At what pressure does the band gap of LaScAl2O6 (P4/mmm) reach 1.89 eV, within 0.01 eV? This is determined by calculations with PBE in CP2K. Calculations are possible at 0, 5, 10 and 20 GPa and at no other settings.

The search begins at 10 GPa, with a result of 1.96 eV. As the value is above the target and one run cannot show the direction, the next run is at 0 GPa. The result is 1.89 eV. This agrees with the target of 1.89 eV within the tolerance. The search stops.